The target is a density of states near the Fermi level of 0.285 states/eV per atom, within 0.020 states/eV per atom, among 8 crystals of space group P-3m1 that contain nickel. The density of states near the Fermi level is obtained for one candidate at a time from PBEsol calculations in Quantum ESPRESSO. Prior to these calculations, all structures were relaxed with PBE. The table below lists the candidates together with their mean atomic masses, which are already known.

| candidate | mean atomic mass (u) |
|---|---|
| Ga3Ni2 | 65.31 |
| TiAl3Ni2 | 41.03 |
| In3Ni2 | 92.37 |
| FeNi5 | 58.22 |
| NiPtSe2 | 102.93 |
| Co2NiSi6 | 38.34 |
| Al3Ni2 | 39.67 |
| CoNi2Si6 | 38.31 |

Among crystals of space group P-3m1 that contain nickel, a higher mean atomic mass has mostly gone with a higher density of states near the Fermi level in earlier results, and the search makes use of this.

The first candidate is NiPtSe2, whose density of states near the Fermi level comes out as 0.671 states/eV per atom. With the value too high, In3Ni2 is chosen next for its lower mean atomic mass of 92.37 u. Its result is 0.352 states/eV per atom. Since the value is too high, a candidate with a lower mean atomic mass follows, namely Ga3Ni2 with 65.31 u. The calculation gives 0.295 states/eV per atom. Having reached the target after three runs, the search ends with this crystal.